The aim is to find the thickness of a film with (110) faces at which MgSiN2 (I-42d) has a band gap of 1.99 eV within 0.03 eV, using PBE calculations in GPAW 26.7.0. Runs are available only at 4.9, 6.5, 8.2 and 9.8 Å.

The search starts at 9.8 Å, where the value is 2.59 eV.

A run at one limit of the range gave a value that is too high. The search can only move inward from there. Next comes 8.2 Å, with a result of 2.48 eV.

The step helped but did not suffice. At 6.5 Å, further along, the result is 2.31 eV.

The last step went the right way but not far enough, so the next run is at 4.9 Å. It gives 1.97 eV.

The search is complete after four runs, since this value is within the tolerance.